## Searching crystals that contain antimony for a target effective hole mass

Which of 9 crystals that contain antimony has an effective hole mass of 4.15 mₑ, within 0.06 mₑ? We calculated the effective hole mass with r2SCAN in VASP 6.6.1, one candidate at a time. Earlier calculations give the minimum direct gap of every candidate. These values are listed below.

| candidate | structure | minimum direct gap (eV) |
|---|---|---|
| Al8SbAs7 | Pm | 1.645 |
| Al3GaSb4 | Cc | 1.113 |
| Al2SbP | R3m | 0.842 |
| AlB2Sb3 | Imm2 | 0.750 |
| AlGaIn2Sb4 | P-4m2 | 0.428 |
| Al3Ga3Sb5As | P3m1 | 0.373 |
| LaSc2SbO6 | R32 | 1.343 |
| Al2GaInSbAs3 | P1 | 0.800 |
| Na6SbAsO8 | P23 | 3.305 |

Among crystals that contain antimony, a larger minimum direct gap mostly goes with a larger effective hole mass, according to earlier results. This trend guided the search.

The first calculation, for LaSc2SbO6, gives 1.68 mₑ.

The result falls short of the target. Na6SbAsO8, with its larger minimum direct gap of 3.305 eV, gives 4.15 mₑ.

The result lies within the tolerance. This crystal is the one sought for a target of 4.15 mₑ, found after two runs.